## Identifying a crystal with the required elastic constant C11 among crystals that contain gallium

Among 9 crystals that contain gallium, which one has an elastic constant C11 of 81.34 GPa, to within 3.00 GPa? Candidates are calculated one after the other with PBE+D3(BJ) in VASP 6.6.1. Earlier calculations provide the mean nearest-neighbour distance for every candidate, as summarised in the following table.

| candidate | mean nearest-neighbour distance (Å) |
|---|---|
| GaTlSeS (P3m1) | 2.544 |
| GaIn3S4 (P3m1) | 2.489 |
| GaInS2 (P6_3mc) | 2.441 |
| GaIn3Te4 (P3m1) | 2.761 |
| GaBAsN (P-6m2) | 1.901 |
| GaIn3TeSe3 (P3m1) | 2.655 |
| Ga4TeSeS2 (P3m1) | 2.444 |
| Ga3InSeS3 (P3m1) | 2.426 |
| GaP (zinc blende) | 2.358 |

The selection of candidates is guided by earlier results for crystals that contain gallium, in which a larger mean nearest-neighbour distance mostly goes with a lower elastic constant C11.

1. The search begins with GaInS2. Its elastic constant C11 is calculated to be 88.34 GPa.
2. Being above the target, this result points to a crystal with a larger mean nearest-neighbour distance. Ga4TeSeS2, whose mean nearest-neighbour distance is 2.444 Å, gives 92.56 GPa.
3. The outcome for Ga4TeSeS2 runs against the rule of thumb, as it moves away from the target. The mean nearest-neighbour distance is therefore not a complete guide, and further candidates are considered. As the result is too high, a candidate with a larger mean nearest-neighbour distance is taken next. For GaIn3S4 (2.489 Å), the calculation gives 80.31 GPa.

This is the crystal that was sought, and the search concludes here.